To determine at which strain along [100] under uniaxial stress the band gap of Cd4TeSe2S (Pmm2) comes to 0.96 eV (within 0.02 eV), we performed a series of HSE06@PBE calculations with GPAW. Prior to these calculations, all structures were relaxed with r2SCAN. Runs can be carried out only at -3, -1.5, 0, +1.5 and +3 %, with no intermediate settings.

A first calculation at 0 % gives a value of 1.09 eV. This is too high, and since a single run does not show which direction to take, a second run was made at −3 %, giving 0.92 eV.

Because the target lies between the values found at −3 % and 0 %, a run at −1.5 %, between these settings, followed and gave 1.01 eV. Between the neighbouring settings −3 % and −1.5 %, the result passes through the target of 0.96 eV, yet neither of them lies within the tolerance. The setting −3 % comes closest, giving 0.92 eV, and a straight line between the two results reaches the target at about −2.3 %.